The aim was to find the pressure for which the mean nearest-neighbour distance of InCuH2O2 (P-4m2) equals 1.474 Å within 0.001 Å. All runs used BLYP in SIESTA. Calculations are available only at the following settings: 0, 2, 4, 6 and 8 GPa.

The first setting, 0 GPa, gives a value of 1.490 Å.
It is known that pressure usually brings the atoms closer together. As the value so far was too high, the search moved to 4 GPa, where the result was 1.474 Å.
The tolerance is thus satisfied, and the search terminates after two runs.